**Search over number of layers for a wanted ionisation energy of GaS (P6_3/mmc)**

Calculations with PBE+rVV10L in VASP determine the number of layers that brings the ionisation energy of GaS (P6_3/mmc) to 5.86 eV within 0.03 eV. Before these calculations, all structures were relaxed with PBE+D3(BJ). The available settings are limited to 1, 2, 3 and 4 layers.

Run 1 at 1 layer: 6.31 eV. The first run used the extreme setting, and its value was too high, so only settings on one side remain. Next is 3 layers, giving 5.85 eV. That matches 5.86 eV within tolerance, and the search stops here, after two runs.